Among 9 crystals of space group C222, we looked for a formation energy of -2.51 eV/atom, within 0.10 eV/atom. The formation energy was computed with PBEsol in the unnamed plane-wave code for one candidate at a time. For each candidate, the mean nearest-neighbour distance is known from earlier calculations, as shown in the following table.

| candidate | mean nearest-neighbour distance (Å) |
|---|---|
| Ti3TaSi8 | 2.525 |
| Mn2TeSe | 2.511 |
| HfTiV2O8 | 1.915 |
| ZrHfSi2O8 | 1.830 |
| NbW2Si6 | 2.543 |
| TaV2Ge6 | 2.582 |
| NiCuSn8 | 2.702 |
| ZrHfGe2O8 | 1.930 |
| CuAuSn8 | 2.772 |

Earlier results for crystals of space group C222 show that those with a larger mean nearest-neighbour distance mostly have a higher formation energy. We used this to guide the choice. For TaV2Ge6, the first candidate, the formation energy is -0.27 eV/atom. To lower the result, we chose ZrHfGe2O8, whose mean nearest-neighbour distance is smaller (1.930 Å). This gives -2.52 eV/atom. It is therefore the crystal we were looking for. The search took two runs.